We look for a crystal with a band gap of 6.410 eV, give or take 0.200 eV, among 14 crystals that contain oxygen. The band gap is computed for one candidate after another, with rSCAN in VASP 6.6.1.

The mean atomic mass of each candidate is known beforehand and is shown below.

| candidate | structure | mean atomic mass (u) |
|---|---|---|
| Sr2ZrTiO6 | P4mm | 41.0 |
| Ta3BiN4O4 | Cm | 72.7 |
| SnSiO4 | I-4 | 35.1 |
| SiO2 | R32 | 20.0 |
| SiGeO4 | I-4 | 27.5 |
| Si2CO6 | C222 | 18.2 |
| SrNbO3 | cubic perovskite | 45.7 |
| BeO | zinc blende | 12.5 |
| KTaO3 | cubic perovskite | 53.6 |
| TiSnO4 | Pnc2 | 38.4 |
| Ba2H3NO6 | P-62m | 32.3 |
| SnPbBi2O6 | R-3 | 84.0 |
| Mg2ZrSnO6 | Fm-3m | 35.5 |
| TiO2 | P3_121 | 26.6 |

Among crystals that contain oxygen, a higher mean atomic mass has mostly gone with a smaller band gap in earlier results. We use that to guide the choice.

To start, we calculate TiSnO4 and get 3.463 eV. Too low a value calls for a lower mean atomic mass. The candidate Si2CO6, with 18.2 u, is calculated next and gives 6.661 eV. A linear estimate based on the last two results gives a mean atomic mass of roughly 19.8 u. Among those left, SiO2 is closest at 20.0 u. Its result is 6.346 eV. This is the crystal we were looking for, so the search stops here.